Which of 8 films with (11-20) faces has an ionisation energy of 5.99 eV, to within 0.06 eV? To find out, the ionisation energy is calculated for one candidate at a time with PBE in CP2K 2026.2. Before any of these values were calculated, the structures were relaxed using PBEsol.

Here are the candidates alongside their band gap, as found in earlier calculations.

| candidate | crystal structure | film | band gap (eV) |
|---|---|---|---|
| AlInAsP(11-20) | R3m | 6.1 Å | 0.54 |
| YAlO3(11-20) | R-3c | 7.9 Å | 4.03 |
| GaInAs2(11-20) | R3m | 4.2 Å | 1.62 |
| Al2PN(11-20) | R3m | 10.3 Å | 0.79 |
| ZnHgS2(11-20) | P3m1 | 5.9 Å | 1.87 |
| TiSiC2(11-20) | P6_3mc | 6.3 Å | 0.71 |
| GeSn2Te2S(11-20) | P3m1 | 4.2 Å | 1.03 |
| ScInN2(11-20) | P3m1 | 7.1 Å | 1.38 |

Previous results for films with (11-20) faces suggest a useful rule: where the band gap is larger, the ionisation energy is mostly higher too. The search makes use of this.

We start with TiSiC2(11-20), which gives 4.00 eV. The result falls short, pointing to a crystal with a larger band gap. We take YAlO3(11-20), at 4.03 eV, and obtain 6.59 eV. To bring the value down, the next choice has a smaller band gap: ZnHgS2(11-20), at 1.87 eV, giving 5.98 eV. The search ends with ZnHgS2(11-20), which gives 5.98 eV and so meets the target, after three runs.